For MgGeO3 (C2/m), the biaxial strain in the (001) plane is sought at which the band gap equals 2.413 eV within a tolerance of 0.020 eV. The band gap is calculated with PBE using CP2K. Prior to these calculations, the structures had been relaxed with PBEsol. Calculations are available only at -3, -1.5, 0, +1.5 and +3 %.

The search begins at 0 %, where the result is 2.450 eV. The value lies above the target, but with only one point the direction in which to proceed is undetermined. A run at −1.5 % gives 2.573 eV. The change went in the wrong direction, so the search turns to the opposite side. At +3 % the value is 2.318 eV. On a linear estimate from the last two points, the target would be met at about +1.3 %. A run at +1.5 %, the nearest setting available, gives 2.362 eV. The target of 2.413 eV lies between the results for 0 % and +1.5 %, which are neighbouring settings, but neither result is within the tolerance. The closer of the two is 0 %, with 2.450 eV. Linear interpolation between the two results reaches the target at about +0.6 %.

The runs described above are listed below in the order in which they were carried out.

| strain (%) | band gap (eV) |
|---|---|
| 0 | 2.450 |
| −1.5 | 2.573 |
| 3 | 2.318 |
| 1.5 | 2.362 |